**Finding the thickness of a film with (110) faces at which WSiGe (I4mm) reaches a target surface energy**

This search varies the thickness of a film with (110) faces for WSiGe (I4mm) until its surface energy comes within 0.005 J/m² of 1.904 J/m². Each run uses PBE in CP2K. Runs are possible only at 4.6, 7, 9.3 and 11.6 Å.

At 11.6 Å, the first result is 1.949 J/m². The first run sits at an end of the available range, and its value is too high. This leaves settings on one side only. The next run uses 7 Å and gives 1.901 J/m². The value falls within the tolerance. No further run is needed.